The question here is which of 15 crystals of 5 elements has a volume per atom of 18.244 Å³, within 0.800 Å³. The volume per atom is calculated with PBEsol in VASP, for one candidate at a time.

What is known in advance is the mean atomic mass of each candidate, set out below.

| candidate | mean atomic mass (u) |
|---|---|
| CdCu2PbTeS3 (Cm) | 83.8 |
| ScAl4Ga2InO12 (P1) | 30.0 |
| Sr4Zr2HfTiO12 (P4/m) | 47.6 |
| MgZnCd2As2I2 (Pm) | 89.8 |
| CsCdHCO3 (P-6m2) | 43.8 |
| Sc6Al3Ga2InN12 (P-1) | 32.2 |
| Sr4MgCdSi4O14 (P-4) | 34.3 |
| ZrHf3Ti2C3N3 (P31m) | 66.7 |
| Ba2Fe2Se2OF2 (I4/mmm) | 66.5 |
| HfTiTa2Nb2C6 (P3m1) | 70.5 |
| Zn2Cu4SiGeSe8 (Amm2) | 69.8 |
| Zn4Ge2SnPbAs8 (C2) | 83.3 |
| Ba2Fe2H2Se2O (I4/mmm) | 62.5 |
| Ba5NaCaLiN2 (Amm2) | 78.5 |
| Ba2CaNb4PbO12 (I4/mmm) | 54.3 |

Earlier results for crystals of 5 elements show that those with a higher mean atomic mass mostly have a larger volume per atom as well, and this guides the choice among the candidates.

1. A first calculation, for Sc6Al3Ga2InN12, gives 10.327 Å³.
2. To raise the result, a crystal with a higher mean atomic mass is chosen, namely Ba2CaNb4PbO12 at 54.3 u, and it yields 13.188 Å³.
3. Since the result falls short of the target, we turn to a higher mean atomic mass and take Ba2Fe2Se2OF2, with 66.5 u, which gives 18.287 Å³.

With this value inside the tolerance, the crystal in question has been found.